We search for the strain along [11-20] under uniaxial stress that brings the transverse strain of Ga2O3 (R-3c) to 0.43 % within 0.08 %, using PET-OMAD-S in UPET 0.3.1. We can run calculations only at -2.4, -1.2, +1.2 and +2.4 %.

A first calculation at +1.2 % returns −0.36 %. The current result is too low, and a crystal that is stretched in one direction usually shrinks across it. The search therefore tries −1.2 % next and obtains 0.39 %. This lies within the tolerance around the target of 0.43 %, so the search stops after two runs.